There are 15 crystals with the half-Heusler structure to choose from. The aim is an effective electron mass of 0.4 mₑ, within 0.1 mₑ. Candidates are calculated one after the other with PBEsol in GPAW.

For each candidate, earlier calculations provide the minimum direct gap. The table collects these values.

```
candidate,minimum direct gap (eV)
KAlSi,0.303
ZrCoAs,1.972
TiNiSi,1.289
HfPdSi,1.451
TaFeSb,1.533
ZrCoBi,1.743
YNiSb,1.279
HfCoBi,1.517
SrMgGe,0.856
LuNiP,1.181
TiCoBi,1.655
TiOsTe,0.632
TaCoSn,1.520
VCoSi,1.035
ZrNiGe,0.994
```

Earlier results for crystals with the half-Heusler structure show a pattern. Those with a larger minimum direct gap mostly have a larger effective electron mass. This guides our choice among them.

1. The search begins with SrMgGe, which gives 0.1 mₑ.
2. The value lies below the target. So the next candidate should have a larger minimum direct gap. We take VCoSi, whose minimum direct gap is 1.035 eV. The result is 0.3 mₑ.

The result lies within the tolerance. So this is the crystal sought.